Goal: find, among 11 crystals that contain magnesium, a crystal whose Grüneisen parameter is 0.683 within 0.060. Calculations use PET-OMAD-S in UPET, one candidate at a time. The table below collects the formation energy of each candidate, known from previous calculations.

| candidate | structure | formation energy (eV/atom) |
|---|---|---|
| Mg4Ag3PdSb4 | P-43m | -0.348 |
| MgHf2B6 | R-3m | -0.728 |
| Y2MgB6 | R-3m | -0.437 |
| Mg2ZnTe3 | I-4m2 | -0.673 |
| Mg2Pb | antifluorite | -0.112 |
| Mg2Si | antifluorite | -0.163 |
| MgHgS2 | R3m | -0.798 |
| MgAgSb | half-Heusler | -0.248 |
| MgZn3Te4 | P-43m | -0.496 |
| CaMg2C3N6 | C2/m | -0.772 |
| Mg4Cu4Sn3Sb | P-43m | -0.223 |

Earlier results for crystals that contain magnesium show that those with a higher formation energy mostly have a larger Grüneisen parameter. This guides the choice among the candidates. First candidate: MgHgS2, with a Grüneisen parameter of 0.147. Too low. Next is Mg2ZnTe3, which has a higher formation energy (-0.673 eV/atom), giving 0.561. The result lies below the target, so the search moves to a higher formation energy. MgZn3Te4, at -0.496 eV/atom, gives 0.661. That matches the target within tolerance, and the search ends with this crystal.